### Finding a crystal with a wanted effective hole mass among crystals of three elements

I searched 11 crystals of three elements for an effective hole mass of 0.501 mₑ, allowing 0.080 mₑ. The calculations were made with PBE+D3 in Quantum ESPRESSO, one candidate after another. The calculations used crystal structures that had previously been relaxed with PBE. The table below lists the minimum direct gap of each candidate, as known from earlier calculations.

```
candidate         minimum direct gap (eV)
Al2SbAs (R3m)                       0.365
Al2CS (R3m)                         1.839
Al4AsP3 (Cm)                        1.728
MgSiAs2 (Pna2_1)                    1.492
Si4SnC5 (P3m1)                      2.417
KBiO2 (R-3m)                        1.731
GaIn5P6 (P3m1)                      0.352
Zn4CdSe5 (I-4m2)                    0.917
MgZnSe2 (R3m)                       1.547
Si2CO6 (C2)                         6.274
Al3InN4 (Pm)                        1.986
```

For crystals of three elements, earlier results indicate that the effective hole mass is mostly larger where the minimum direct gap is larger. The choice of candidates followed this.

The search began with Zn4CdSe5, which gave 0.203 mₑ. That is too low, so I took a crystal with a larger minimum direct gap next: MgSiAs2, with a minimum direct gap of 1.492 eV. It gave 0.273 mₑ. Since this falls short of the target, I turned to a crystal with a larger minimum direct gap, namely Al2CS (1.839 eV), and obtained 0.479 mₑ. That result identifies the crystal I was looking for, and no further candidates were examined.